Find the biaxial strain in the (110) plane at which PbTiO3 (I4/m) has a minimum direct gap of 2.79 eV, within 0.01 eV. The runs use r2SCAN in the unnamed code. A separate method, PBE, was used to relax the structures first. Runs are possible only at -2.25, -1.5, -0.75 and 0 %.

Run 1, at -2.25 %, gives 2.85 eV. Result of the first run: too high, at the end of the range. Hence the search continues on the one remaining side, with -1.5 %, which gives 2.82 eV. By a straight line through the last two runs, the target lies at about -0.75 %. Running -0.75 %, the closest available, yields 2.79 eV. This matches 2.79 eV within the tolerance, which ends the search.